The question was at which share of I replaced by F the Debye temperature of NaI (rock salt) would be 154 K, with a tolerance of 9 K. It was answered by runs with PBEsol in VASP. Only the settings 0, 25, 50, 75 and 100 % were open to calculation.

The first run, at 75 %, gave 285 K. With the result too high and no direction yet known, the next run was placed at 50 %. It gave 215 K. A straight line through the last two runs reached the target at about 28 %. The nearest available setting, 25 %, gave 183 K. From the last two runs, a linear estimate placed the target at roughly 2 %. The nearest setting available was 0 %, which gave 160 K. This was within the tolerance, and the search ended.